To identify which of 12 crystals that contain bismuth had a density of 5.6 g/cm³ within 0.2 g/cm³, the candidates were calculated individually with r2SCAN in VASP. Values of the mean atomic mass, already known for every candidate, are given in the table below.

| candidate | mean atomic mass (u) |
|---|---|
| Mg3BiAs2P (P-6m2) | 66.1 |
| ErNiBi (half-Heusler) | 145.0 |
| GdNiBi (half-Heusler) | 141.6 |
| BaNaZrBiO6 (F-43m) | 55.7 |
| Ca2Pb2BiSbS (I4mm) | 122.5 |
| AlBiO3 (Imma) | 56.8 |
| GaInBiAs (P-4m2) | 117.1 |
| MnPtBi (P4_2/mmc) | 153.0 |
| Mg2Bi (I4/mmm) | 85.9 |
| Pd4Bi4Te3Se (R3) | 143.6 |
| In2Cu3Bi (Amm2) | 104.9 |
| AlGaBi2 (P3m1) | 128.7 |

The choice of candidates was guided by earlier results for crystals that contain bismuth, in which the density was mostly higher where the mean atomic mass was higher.

1. GdNiBi was calculated first, and its density was found to be 10.3 g/cm³.
2. Being too high, the result led to the choice of Mg3BiAs2P, a crystal with a lower mean atomic mass of 66.1 u, which yielded 3.7 g/cm³.
3. By a linear estimate from the two latest results, the target corresponds to a mean atomic mass of about 87.8 u. The closest remaining candidate, Mg2Bi at 85.9 u, yielded 5.6 g/cm³.

This crystal satisfied the requirement of 5.6 g/cm³, and the search closed after three runs.